Objective: find the strain along [111] under uniaxial stress at which the volume per atom of Zn2CuAu (Heusler) reaches 14.70 Å³ within 0.01 Å³. Each run is a PBE calculation in Quantum ESPRESSO 7.5. Runs are available only at the following settings: -2, -1, 0, +1 and +2 %.

Starting at -1 %, the result is 14.59 Å³.

Because stretching a crystal usually gives it more volume, and the value obtained so far is too low, the search moves to 0 %. This run gives 14.63 Å³.

Assuming a linear dependence between the last two runs gives +1.7 %. The closest setting available, +2 %, yields 14.72 Å³.

A setting between 0 % and +2 % is required, so the next run is at +1 %. The value obtained is 14.66 Å³.

+1 % and +2 % are neighbouring settings, and the target of 14.70 Å³ lies between their results. Neither result is within the tolerance. The closer one is obtained with +2 %: 14.72 Å³. Linear interpolation between the two results reaches the target at about +1.7 %.

Each run described above appears below, ordered by time of execution.

| strain (%) | volume per atom (Å³) |
|---|---|
| -1 | 14.59 |
| 0 | 14.63 |
| 2 | 14.72 |
| 1 | 14.66 |